Task: find which of 11 crystals that contain molybdenum has a transverse speed of sound of 3.83 km/s, within 0.07 km/s. The transverse speed of sound is calculated for one candidate at a time with MACE-MPA-0 in MACE. The table below gives the mean atomic mass of every candidate, known in advance.

| candidate | structure | mean atomic mass (u) |
|---|---|---|
| ZrMoN2 | P-6m2 | 53.8 |
| V2FeMo | Heusler | 63.4 |
| MnMoN2 | P-6m2 | 44.7 |
| Ni6WMo | P-6m2 | 79.0 |
| NbMoC | P4/nmm | 67.0 |
| Nb3Mo4 | C2/m | 94.6 |
| TiMoCN | R3m | 42.5 |
| Ni2RuMo | Pmmm | 78.6 |
| W6Mo | R-3 | 171.3 |
| Zr2HfMoS8 | C2/m | 59.4 |
| TiTaMoC3 | P3m1 | 60.1 |

In earlier results for crystals that contain molybdenum, mean atomic masses and transverse speeds of sound mostly moved in opposite directions: a higher mean atomic mass, a lower transverse speed of sound. This trend guides the selection here. Starting with Zr2HfMoS8, the calculated transverse speed of sound is 2.11 km/s. Below target. The next candidate, TiMoCN, has a lower mean atomic mass of 42.5 u and returns 3.79 km/s. This crystal meets the target, and no further candidates need to be checked.